For ZrHfO4 (Pc), the biaxial strain in the (010) plane is varied until the calculated density equals 8.00 g/cm³ within 0.01 g/cm³. All runs use PBE in VASP. Calculations are available only at the following settings: 0, +0.75, +1.5 and +2.25 %.

A first calculation at 0 % yields 8.08 g/cm³. The value so far is too high. Since stretching a crystal usually lowers its density, the next run uses +1.5 %, which gives 7.92 g/cm³. A straight line through the last two runs reaches the target at about +0.75 %. The nearest available setting is +0.75 %, which gives 8.00 g/cm³. This meets the tolerance, and the search is complete after three runs.

For reference, the complete set of runs is tabulated below in the sequence in which they were carried out.

| strain (%) | density (g/cm³) |
|---|---|
| 0 | 8.08 |
| 1.5 | 7.92 |
| 0.75 | 8.00 |